Which of 12 crystals of space group Pmn2_1 has a volume per atom of 32.503 Å³ within 0.600 Å³? The volume per atom is calculated with PBE+D3(BJ) in CP2K, one candidate at a time.

The table gives the known mean atomic mass of each candidate.

```
candidate,mean atomic mass (u)
CuAgAs2S2,64
In2AsP,84
MgZnO2,30
CuSbCl2F2,49
LiAgF2,38
BaCaH4,30
Si2SnC,47
AlHO2,15
Sb2TeSI2,109
Bi2S2ICl,107
CaPbH4,42
Al2PN,25
```

For crystals of space group Pmn2_1, earlier results indicate that the volume per atom is mostly larger where the mean atomic mass is higher. This guides the choice.

For the first candidate, AlHO2, the volume per atom is 7.075 Å³. Too low. The next candidate has a higher mean atomic mass: Sb2TeSI2, at 109 u, gives 32.196 Å³. This crystal matches the target of 32.503 Å³ within tolerance and is the one sought, found after two runs.